# Finding the pressure that gives Ga3In2As4P (R3m) a set band gap

For Ga3In2As4P (R3m), we search for the pressure that brings the band gap to 0.537 eV. A result within 0.020 eV counts as a match. The method is revTPSS, and the program is VASP. The crystal structures were relaxed with PBEsol before these calculations. The runs are limited to 0, 2, 4 and 6 GPa.

We begin with a run at 0 GPa. It gives 0.154 eV.

The search started at one end of the range, and the result was too low. That leaves only the settings on one side. I chose 2 GPa for the next run. The result was 0.302 eV.

We draw a straight line through the last two results. It meets the target at about 5.2 GPa. So we run at 6 GPa, the closest available setting, and get 0.545 eV.

This result is within the tolerance. The search took three runs in total.